**Search over biaxial strain in the (0001) plane for a target volume per atom of Zr2NbO6 (P-3m1)**

Wanted is the biaxial strain in the (0001) plane at which the volume per atom of Zr2NbO6 (P-3m1) comes to 10.97 Å³, give or take 0.01 Å³. The answer comes from calculations with r2SCAN in GPAW 26.7.0. Runs are possible only at 0, +1.2, +2.4 and +3.6 %.

The search begins at +1.2 %, which gives 10.78 Å³.

So far the value is too low. It is known that stretching a crystal usually gives it more volume. This points to +3.6 % as the next setting. The result is 10.97 Å³. This meets the target of 10.97 Å³. The search took two runs.